**Finding the pressure that gives NiCu2Ag3Sn2 (R3m) a chosen volume per atom**

Let's find the pressure at which the volume per atom of NiCu2Ag3Sn2 (R3m) hits 14.64 Å³, within 0.06 Å³. We use VASP 6.6.1 with PBEsol for each run. The list of possible settings is short: 0, 4, 8 and 12 GPa. Nothing outside that list can be run.

A first run at 0 GPa gives 15.95 Å³. The result is too high. It helps to recall that pressure lowers the volume per atom. Following that, we try 8 GPa, which gives 15.03 Å³. A straight line through the last two runs reaches the target at about 11.4 GPa. The nearest setting we can use is 12 GPa, and it gives 14.67 Å³. That is within the tolerance, and the search stops after three runs.